Calculations with PBEsol in VASP were used to find the biaxial strain in the (001) plane at which TaNb2VO8 (Cmm2) has a volume per atom of 11.16 Å³, within 0.01 Å³. Only the settings -1.5, -1, -0.5 and 0 % can be computed.

At 0 %, the first calculation gave 11.31 Å³. So far the result is too high. It is known that stretching a crystal usually gives it more volume. The search therefore moves to -0.5 %. There the value is 11.25 Å³. The last run approached the target but did not reach it. The next run, further along at -1 %, yielded 11.20 Å³. Drawing a straight line through the last two results gives about -1.40 % for the target. The closest setting available, -1.5 %, gave 11.16 Å³. The run at -1.5 % gave 11.16 Å³, which meets the target of 11.16 Å³. The search took four runs.

All runs are collected in the following table in chronological order.

| strain (%) | volume per atom (Å³) |
|---|---|
| 0 | 11.31 |
| -0.5 | 11.25 |
| -1 | 11.20 |
| -1.5 | 11.16 |